The goal is a crystal with a minimum direct gap of 1.452 eV, within 0.040 eV. The candidates are 8 crystals that contain copper. We compute them one after another with RPBE in SIESTA. We used structures relaxed previously with r2SCAN. We list the candidates together with their known mean atomic masses.

| candidate | structure | mean atomic mass (u) |
|---|---|---|
| ScCuTe2 | P3m1 | 91 |
| RbCuO | I4/mmm | 55 |
| NaCuO | I4/mmm | 34 |
| CdCu2SiTe4 | I-42m | 97 |
| ZnCu2SiTe4 | I-42m | 91 |
| CsCuO | I4/mmm | 71 |
| CuSbTeSe | R3m | 98 |
| KCuO | I4/mmm | 40 |

Among crystals that contain copper, those with a higher mean atomic mass mostly have a smaller minimum direct gap, according to earlier results. The search uses this trend.

We start with ZnCu2SiTe4, which gives 0.418 eV.

This falls short of the target. The next candidate has a lower mean atomic mass. We choose NaCuO, with 34 u, which yields 1.507 eV.

A straight line through the last two results puts the target at a mean atomic mass of about 37 u. Among the remaining candidates, KCuO comes nearest, at 40 u. It gives 1.436 eV.

The target, 1.452 eV, is thus met by this crystal. In total the search took three runs.